At which biaxial strain in the (001) plane does CoRh2O4 (spinel) have a volume per atom of 10.98 Å³, within 0.01 Å³? We answer this question with PBE calculations in Quantum ESPRESSO 7.5. We can only run the calculations at -2.25, -1.5, -0.75 and 0 %.

The search starts at −1.5 %, where the result is 11.06 Å³.

The current value is too high, and stretching a crystal usually gives it more volume. The next setting is therefore −2.25 %. It returns 10.98 Å³. The search stops here, with two runs in total, because this value matches 10.98 Å³ closely enough.